Which of the crystals of space group C2/m comes closest to the wanted Fermi velocity

Which of 12 crystals of space group C2/m has a Fermi velocity of 7.72 ×10⁵ m/s, within 0.40 ×10⁵ m/s? To find out, we calculate the Fermi velocity for one candidate after another with PBEsol in Quantum ESPRESSO. For each candidate, the volume per atom is known from earlier work, and the table below summarises it.

| candidate | volume per atom (Å³) |
|---|---|
| AgIrRu2 | 14.28 |
| Al3Cu | 14.67 |
| CoSi | 10.59 |
| In2Cu | 19.83 |
| Au3Pt | 16.40 |
| Au | 16.98 |
| NiAu | 13.66 |
| AgPt2Ir | 15.08 |
| RhRu | 13.42 |
| AuSe | 22.00 |
| NiPtRu2 | 13.07 |
| Fe2PdPt | 13.39 |

Among crystals of space group C2/m, a larger volume per atom has mostly gone together with a higher Fermi velocity in earlier results. We use this to choose the next candidate.

A first calculation for In2Cu gives a Fermi velocity of 10.69 ×10⁵ m/s. Because the result is too high, we choose Au3Pt next, whose volume per atom of 16.40 Å³ is smaller. Its value is 7.53 ×10⁵ m/s. This crystal therefore fulfils the search, which ends after two runs.